We want to find the share of Si replaced by Ge at which SiO2 (Fd-3m) has a mean nearest-neighbour distance of 1.630 Å, to within 0.005 Å. The calculations use rigid-ion Morse in LAMMPS 22 Jul 2025. Calculations can be done at 0, 25, 50, 75 and 100 % and at no other settings.

The first run, at 25 %, gives 1.615 Å. The value is too low, and one run alone does not show the direction, so we add a run at 75 %. Result: 1.671 Å. Drawing a straight line through the last two results, we expect the target at about 38 %. At 50 %, the nearest setting we can use, the result is 1.627 Å. This lands close enough to 1.630 Å, and we stop.